## Picking a crystal by its transverse speed of sound from crystals of space group P6_3/mmc

Suppose we need a transverse speed of sound of 3.66 km/s, within 0.09 km/s, and have 10 crystals of space group P6_3/mmc to choose from. Using LDA in GPAW, we calculate the transverse speed of sound of one candidate after another. From earlier calculations we already know the mean nearest-neighbour distance for each candidate:

| candidate | mean nearest-neighbour distance (Å) |
|---|---|
| Al | 2.81 |
| BaLiBi | 3.10 |
| BaAgAs | 2.88 |
| TiBeSi | 2.27 |
| SrAgAs | 2.80 |
| NaAuSe | 2.74 |
| Li3As | 2.50 |
| BaLiAs | 2.88 |
| TaBeSi | 2.28 |
| KNbO2 | 2.23 |

In earlier results for crystals of space group P6_3/mmc, the transverse speed of sound mostly falls as the mean nearest-neighbour distance rises, so a larger mean nearest-neighbour distance points to a lower transverse speed of sound. This guides our choice. First comes BaLiAs: 2.56 km/s. That is too low, so the next crystal should have a smaller mean nearest-neighbour distance: Li3As, with 2.50 Å. It gives 3.58 km/s. That matches 3.66 km/s closely enough, and we have found our crystal.